At which pressure does the density of CoNi (P4/mmm) reach 9.379 g/cm³, within 0.030 g/cm³? Calculations with r2SCAN in VASP answer this. Only the settings 0, 5, 10 and 15 GPa are available for runs.

At 0 GPa, the first run yields 9.195 g/cm³.

Here the value is too low, and pressure raises the density. This points to 10 GPa as the next setting, which yields 9.575 g/cm³.

Following a straight line through the last two runs, the target lies near 4.8 GPa. The next run uses 5 GPa, the nearest setting, and gives 9.392 g/cm³.

The result lies within the tolerance, and the search stops here.

The table below lists every run described above, in the order in which it was made.

```
pressure (GPa)  density (g/cm³)
0                         9.195
10                        9.575
5                         9.392
```